Among 14 crystals of space group P3m1, I looked for one with a density of states near the Fermi level of 0.70 states/eV per atom, within 0.04 states/eV per atom. I calculated the density of states near the Fermi level with PBE in GPAW, one candidate at a time.

For reference, this table shows the volume per atom of each candidate from earlier calculations.

<table>
<tr><th>candidate</th><th>volume per atom (Å³)</th></tr>
<tr><td>Al2InBAs4</td><td>22.5</td></tr>
<tr><td>TiAlCo</td><td>14.4</td></tr>
<tr><td>ZrWGe</td><td>18.9</td></tr>
<tr><td>TaNbSi</td><td>17.7</td></tr>
<tr><td>CoPd3Te2Se2</td><td>19.4</td></tr>
<tr><td>CoNiCu</td><td>11.3</td></tr>
<tr><td>MnCuSe2</td><td>22.7</td></tr>
<tr><td>ZnSiP2</td><td>19.6</td></tr>
<tr><td>PtTeSe</td><td>23.3</td></tr>
<tr><td>Co2Pd2Te2SeS</td><td>17.8</td></tr>
<tr><td>ZrSiGe2</td><td>25.1</td></tr>
<tr><td>TaSiSnC</td><td>17.0</td></tr>
<tr><td>Ge2Sn</td><td>27.9</td></tr>
<tr><td>Ti3Ge2SnC2</td><td>17.6</td></tr>
</table>

For crystals of space group P3m1, the earlier data suggest a pattern: the volume per atom and the density of states near the Fermi level mostly move in opposite directions. So when I needed a lower density of states near the Fermi level, I looked at candidates with a larger volume per atom. For the first candidate, MnCuSe2, I obtained 0.54 states/eV per atom. Since the result was too low, the next candidate needed a smaller volume per atom. I chose CoPd3Te2Se2, with 19.4 Å³, and got 0.72 states/eV per atom. This crystal is the one I was looking for, so the search ends here.